Which biaxial strain in the (010) plane gives the wanted volume per atom for TiW (Cmmm)

Target: a volume per atom of 16.97 Å³ for TiW (Cmmm), within 0.03 Å³. The setting to vary is the biaxial strain in the (010) plane. All runs use EAM in LAMMPS. Settings are fixed in advance. They are -0.8, 0, +0.8 and +1.6 %, and runs are possible at these only.

The first run is at 0 %. It gives 16.79 Å³.

The value so far is too low. It is known that stretching a crystal usually gives it more volume. The next setting is therefore +1.6 %. It gives 17.14 Å³.

A straight line through the last two runs reaches the target at about +0.82 %. The nearest available setting is +0.8 %. It gives 16.97 Å³.

The result meets the target of 16.97 Å³ within the tolerance. The search stops after three runs.